Calculations with optB88-vdW in VASP serve to find the biaxial strain in the (0001) plane at which the density of WSeS (P6_3mc) equals 8.17 g/cm³ within 0.03 g/cm³. Calculations are available only at -2, -1, 0, +1 and +2 %.

Starting at +2 %, the result is 8.05 g/cm³. Since stretching a crystal usually lowers its density and the present value is too low, +1 % is the natural next setting. It yields 8.17 g/cm³. The result meets the target of 8.17 g/cm³ within the tolerance, so the search stops here.